Selection from crystals that contain aluminium by minimum direct gap

A crystal with a minimum direct gap of 1.317 eV, within 0.100 eV, was sought among 14 crystals that contain aluminium. The minimum direct gap was calculated for one candidate after another with PBE+D3(BJ) in GPAW. The volume per atom of each candidate is known from earlier calculations and is listed below.

```
candidate       structure  volume per atom (Å³)
Al2SeS             P6_3mc                  22.9
AlGa3Sb2P2           Amm2                  24.4
Al4Te2SeS              Pm                  26.7
AlN              wurtzite                  10.5
ZnAl2P2I2            Fmm2                  26.6
AlGa2InS6              Cm                  20.4
AlGa2InSe4           P3m1                  25.7
Al2GaIn9Te3Se9       P31m                  29.1
GaAlN2                R3m                  11.2
AlCuI4               C2/m                  30.5
AlCuTe2             I-42d                  26.9
AlGaInP3             P3m1                  22.1
AlB5P6              P-62m                  16.3
MgAl2C2             P-3m1                  11.3
```

Earlier results for crystals that contain aluminium show that those with a larger volume per atom mostly have a smaller minimum direct gap, and this was used to guide the choice of candidates.

For AlN, the first candidate, the minimum direct gap came out as 4.178 eV. To bring the result down, AlCuTe2 was taken next, as its volume per atom of 26.9 Å³ is larger. It gave 1.248 eV. The target of 1.317 eV is met within the tolerance, so this crystal is the one that was sought.